We seek the biaxial strain in its plane at which VWS4 (single layer) has a density of states near the Fermi level of 0.517 states/eV per atom, to within 0.006 states/eV per atom, and we use WC in FLEUR to find it. The crystal structures used here come from an earlier relaxation with PBE. The calculations cover only the settings -3, -1.5, 0, +1.5 and +3 %.

We begin at 0 % and obtain 0.499 states/eV per atom. This value is too low, and one run does not tell us which way to go, so we add a second run at +1.5 %. It gives 0.479 states/eV per atom. The last two runs, joined by a straight line, point to roughly -1.4 %. We choose -1.5 %, the nearest available setting, and find 0.528 states/eV per atom. Both -1.5 % and 0 %, two adjacent settings, miss the tolerance, although their results enclose the target 0.517 states/eV per atom. The best available choice is -1.5 %, with 0.528 states/eV per atom. Linear interpolation between the two results gives about -0.9 % as the point where the target lies.